Which pressure gives TaVN2 (P-6m2) the wanted mean nearest-neighbour distance

Question: which pressure brings the mean nearest-neighbour distance of TaVN2 (P-6m2) to 2.109 Å, within 0.001 Å? Method: PBEsol in CP2K. Calculations can be run at 0, 3, 6 and 12 GPa and at no other settings.

Starting at 6 GPa gives a value of 2.102 Å. So far the result is too low. Since pressure usually brings the atoms closer together, the search moves to 3 GPa. The value there is 2.108 Å. This is within the tolerance of the target. The search ends.